Which share of Si replaced by Ge gives SiC (zinc blende) a density of 5.3 g/cm³, within 0.1 g/cm³? To find out, we calculate the density with PET-OMAD-S in UPET at several settings. We can carry out runs at 0, 25, 50, 75 and 100 % and at no other settings.

Our first calculation is made at 50 %. It gives 4.7 g/cm³. The value is too low, but from one run we cannot tell the direction. So we try 25 %, which gives 4.0 g/cm³.

A straight line through the last two runs reaches the target at about 71 %. The nearest setting available is 75 %, which gives 5.3 g/cm³. This is within the tolerance, and the search ends here after three runs.